Here the question is which of 12 crystals that contain gallium gives a minimum direct gap of 4.221 eV. A deviation of 0.100 eV is allowed. The minimum direct gap is calculated candidate by candidate, using PBE0@PBE in GPAW. A separate method was used for the structures. They were relaxed with PBEsol first.

The table lists the mean atomic mass of each candidate. These values are already known.

<table>
<tr><th>candidate</th><th>structure</th><th>mean atomic mass (u)</th></tr>
<tr><td>AlGa3In2P6</td><td>P3m1</td><td>54</td></tr>
<tr><td>GaIn2P3</td><td>P3m1</td><td>65</td></tr>
<tr><td>Y2GaBN4</td><td>P3m1</td><td>39</td></tr>
<tr><td>Al2GaInN4</td><td>I-4</td><td>37</td></tr>
<tr><td>GaAlN2</td><td>I4_1/amd</td><td>31</td></tr>
<tr><td>YGa4InN6</td><td>P3m1</td><td>47</td></tr>
<tr><td>Al2Ga2AsP3</td><td>Pm</td><td>45</td></tr>
<tr><td>AlGaO3</td><td>R3c</td><td>29</td></tr>
<tr><td>Al2GaN3</td><td>P3m1</td><td>28</td></tr>
<tr><td>AlGa3In2P6</td><td>Cm</td><td>54</td></tr>
<tr><td>Al2GaSb3</td><td>Imm2</td><td>81</td></tr>
<tr><td>Ga2O3</td><td>C2/c</td><td>37</td></tr>
</table>

Among crystals that contain gallium, a higher mean atomic mass mostly goes with a smaller minimum direct gap. Earlier results show this. We use it to pick the next candidate.

First comes Y2GaBN4. Its result is 2.722 eV. The value falls short. So the search moves to a lower mean atomic mass. Next is Al2GaN3, with 28 u. It yields 4.971 eV. A linear estimate from the last two results gives a mean atomic mass of about 32 u. GaAlN2 is nearest among those left. Its mean atomic mass is 31 u, and it gives 4.179 eV. This is the crystal we were looking for.